# Looking for a target band gap among crystals of space group Cm that contain nitrogen

So we have 11 crystals of space group Cm that contain nitrogen to pick from. Target band gap: 1.01 eV, tolerance 0.07 eV. Calculations are LAK in VASP 6.6.1, one crystal at a time. The geometries here were relaxed with r2SCAN first. These calculations used them as they were.

The table lists the mean atomic mass for each candidate. We have those numbers already.

```
candidate,mean atomic mass (u)
GaAlN2,31
Zr2WMoN4,65
In6AsN5,69
B6AsN5,17
Ta4WMoC2N4,90
Ga6AsN5,47
YSc4InN6,39
Al6AsN5,26
Sc3Al2InN6,32
Sc4AsN3,37
AlB3SbN3,28
```

We look at earlier results for crystals of space group Cm that contain nitrogen. Those with a higher mean atomic mass mostly show a smaller band gap. So we choose with that in mind. We start with Sc4AsN3. Its band gap comes out at 1.63 eV. Too high. So next we want a higher mean atomic mass. That's Ga6AsN5, at 47 u. It gives 0.00 eV. From the last two points, a straight line gives a mean atomic mass of roughly 41 u. YSc4InN6 is closest among the rest, at 39 u. We get 1.05 eV. So this is the crystal we were looking for.